We want the biaxial strain in the (010) plane at which the density of Ni3CuAg2Sn2 (Pm) comes to 9.33 g/cm³, give or take 0.01 g/cm³. Calculations with MACE-MPA-0 in MACE should tell us. Keep in mind that the calculations can only be done at 0, +0.5, +1 and +1.5 %.

First up is 0 %, giving 9.48 g/cm³. So far the result is too high. We know that stretching a crystal usually lowers its density, so that points to +0.5 % as the next setting. It gives 9.43 g/cm³. A linear estimate from the last two points puts the target near +1.50 %, so we run the closest setting, +1.5 %, and get 9.33 g/cm³. That result is within the tolerance, which wraps up the search after three runs.